For ReSeS (P6_3mc), we vary the pressure and calculate the lattice parameter c with rev-vdW-DF2 in Quantum ESPRESSO until it meets 12.708 Å, within 0.020 Å. We can run calculations only at 0, 1, 2, 3 and 4 GPa.

A first run at 0 GPa returns 12.876 Å. Because pressure usually shortens the lattice parameters, a result that is too high points to 2 GPa as the next setting. That run gives 12.598 Å. A straight line through the last two runs reaches the target at about 1.2 GPa. The nearest available setting is 1 GPa, which gives 12.722 Å. The run at 1 GPa gives 12.722 Å, which meets the target of 12.708 Å. The search takes three runs.